Among 8 crystals with the Heusler structure that contain rhodium, which has a bulk modulus of 89 GPa? We accept a deviation of 2 GPa. The bulk modulus comes from PET-OMAD-S calculations in UPET 0.3.1, one candidate at a time.

Each candidate's volume per atom, taken from earlier calculations:

```
candidate  volume per atom (Å³)
LiGa2Rh                    13.4
LiAl2Rh                    13.3
Mg2AgRh                    15.9
LiZn2Rh                    13.0
LiSc2Rh                    16.9
Ga2RhRu                    13.3
LiIn2Rh                    16.6
Al2CuRh                    13.0
```

Earlier results for crystals with the Heusler structure that contain rhodium link the two properties: a larger volume per atom usually means a lower bulk modulus. We use this to choose.

1. We start with Ga2RhRu, which gives 202 GPa.
2. The result exceeds the target, so a larger volume per atom is needed. LiSc2Rh has 16.9 Å³ and gives 88 GPa.

This crystal fits. No further candidate is needed.